**A search over biaxial strain in the (11-20) plane for a target density of CoCuSbP (P3m1)**

Using RPBE in the unnamed plane-wave code, we look for the biaxial strain in the (11-20) plane at which the density of CoCuSbP (P3m1) comes to 7.005 g/cm³, with a tolerance of 0.010 g/cm³. Only the settings -1, 0, +1 and +2 % are open to us for calculations.

The search starts at 0 %, where the result is 6.936 g/cm³. The current value is too low, and stretching a crystal usually lowers its density. The next setting is therefore -1 %. It returns 7.005 g/cm³. This lies within the tolerance of the target, so the search ends after two runs.